For BaCaZr2O6 (P4/mmm), the pressure yielding a density of 5.42 g/cm³ to within 0.01 g/cm³ is sought. PET-OMat-S calculations with UPET 0.3.1 are used for this purpose. The accessible settings were limited to 0, 2, 4 and 8 GPa, and no intermediate values were considered.

At 0 GPa, a value of 5.16 g/cm³ is obtained. Because pressure raises the density and the current value was too low, 2 GPa was chosen for the next run, giving 5.23 g/cm³. From a straight line through the two most recent results, the target is expected at about 7.4 GPa. At 8 GPa, the nearest available setting, 5.42 g/cm³ is obtained. This result is within the tolerance, so the search was concluded.